The biaxial strain in the (001) plane at which ScRu (CsCl type) reaches the wanted basal-plane product of resistivity and mean free path

For ScRu (CsCl type), we want a basal-plane product of resistivity and mean free path of 6.162 ×10⁻¹⁶ Ω m² (within 0.020 ×10⁻¹⁶ Ω m²) and ask which biaxial strain in the (001) plane gives it. Calculations with PBEsol in VASP 6.6.1 were used to find out. Only the settings -1, -0.5, +0.5 and +1 % were possible for the runs.

The first run, at +1 %, gives 6.482 ×10⁻¹⁶ Ω m². The value from the first run, at the extreme setting, was too high. With only one direction left to go, we moved on to -0.5 %. This run gave 6.284 ×10⁻¹⁶ Ω m². The linear estimate from the last two runs is about -1.42 %. We used -1 %, the nearest available setting, which gives 6.162 ×10⁻¹⁶ Ω m². We stopped here, since this result is within the tolerance. In total the search took three runs.